**How the shear strain between [110] and [001] sets the maximum zone-centre phonon frequency without LO shift of C (diamond)**

The aim here is to find the shear strain between [110] and [001] at which C (diamond) has a maximum zone-centre phonon frequency without LO shift of 1354 cm⁻¹, give or take 4 cm⁻¹, using calculations with PBEsol in Quantum ESPRESSO. The calculations can only be run at a fixed set of settings, however: 0, +1.8, +3.6 and +5.4 %.

At 0 %, the starting point, the result is 1309 cm⁻¹. The search began at an extreme setting, and the result came out too low. That leaves settings on one side only. Trying +1.8 % next gives 1333 cm⁻¹.

A straight line through the last two runs reaches the target at about +3.4 %. The nearest available setting is +3.6 %, which gives 1356 cm⁻¹. This falls within the tolerance of the target, and the search ends after three runs.